Locating a target ionisation energy among single layers that contain bromine

One at a time, candidates from 10 single layers that contain bromine are calculated with HSE06@PBE in GPAW 26.7.0 until one shows an ionisation energy of 7.760 eV, within 0.080 eV. The geometries come from an earlier relaxation with r2SCAN+D3(BJ). From earlier calculations, the band gaps of the candidates are as follows.

| candidate | band gap (eV) |
|---|---|
| BiBr3 | 3.8 |
| ZrBrN | 3.1 |
| Nb2SeS3Br4 | 2.3 |
| IrBr3 | 3.1 |
| NbSeSBr2 | 2.0 |
| CdBr2 | 4.4 |
| BiBrO | 3.4 |
| ZrPbBr6 | 4.0 |
| CdGeBr6 | 2.6 |
| AuBr | 2.9 |

The choice of candidates rests on earlier results for single layers that contain bromine: in these, a larger band gap usually comes with a higher ionisation energy.

For ZrBrN, the first candidate, the calculated ionisation energy is 7.053 eV. To raise the value, a crystal with a larger band gap is needed. BiBr3, with 3.8 eV, gives 7.715 eV. The result agrees with 7.760 eV within the tolerance, which identifies this crystal as the one sought.